**Screening films with (10-10) faces for a chosen surface energy**

I looked for a crystal among 10 films with (10-10) faces whose surface energy is 1.291 J/m² to within 0.070 J/m², computing one at a time with PET-OMAD-S+D3(BJ) in UPET 0.3.1. Each candidate's mean nearest-neighbour distance, from earlier calculations:

```
candidate	crystal structure	film	mean nearest-neighbour distance (Å)
AlGa5N6(10-10)	P31m	9.5 Å	1.881
Al6SbAs3P2(10-10)	P31m	12.0 Å	2.387
GaAlN2(10-10)	R-3m	5.1 Å	1.824
AlInO3(10-10)	P6_3/mmc	5.6 Å	1.891
InCuO2(10-10)	R-3m	4.8 Å	1.868
AlN(10-10)	wurtzite	8.1 Å	1.820
SrNiO3(10-10)	P6_3mc	13.9 Å	1.998
GaN(10-10)	wurtzite	5.5 Å	1.844
ScGaN2(10-10)	R-3m	5.4 Å	1.920
InP(10-10)	wurtzite	10.8 Å	2.493
```

The choice uses a trend from earlier results for films with (10-10) faces: where the mean nearest-neighbour distance is larger, the surface energy is mostly lower.

1. Starting with SrNiO3(10-10): 0.997 J/m².
2. Too low. A smaller mean nearest-neighbour distance should help, so the next candidate is AlInO3(10-10), with a mean nearest-neighbour distance of 1.891 Å. It gives 1.306 J/m².

So this one matches 1.291 J/m², and the search ends here.